Among 10 crystals of space group P2_1/c, a crystal is sought whose maximum zone-centre phonon frequency without LO shift is 759.5 cm⁻¹, to within 20.0 cm⁻¹. For this purpose the maximum zone-centre phonon frequency without LO shift is calculated candidate by candidate with PET-MAD-S 1.6 using UPET. Values of the volume per atom are available from earlier calculations for all candidates and are summarised in the following table.

```
candidate	volume per atom (Å³)
HfTiO4	11.448
HfSe2	23.607
BeCuN	9.947
AgIrTe4	25.894
BaBeS4	22.010
HfO2	11.571
ScAl2InO6	10.861
Na3LuF6	13.507
CaBeS4	18.668
WMoC	12.444
```

Among crystals of space group P2_1/c, earlier results indicate that the maximum zone-centre phonon frequency without LO shift is mostly lower where the volume per atom is larger. The candidates are selected with this in mind. As the first candidate, HfTiO4 is taken. Its maximum zone-centre phonon frequency without LO shift comes out as 796.1 cm⁻¹. This result is too high, so a crystal with a larger volume per atom is taken next: WMoC, with a volume per atom of 12.444 Å³. It gives 686.6 cm⁻¹. If the last two results are joined by a straight line, the target corresponds to a volume per atom of about 11.781 Å³. Among the remaining crystals, HfO2, at 11.571 Å³, lies nearest. It yields 769.6 cm⁻¹. This crystal is therefore the one that was sought, and the search ends.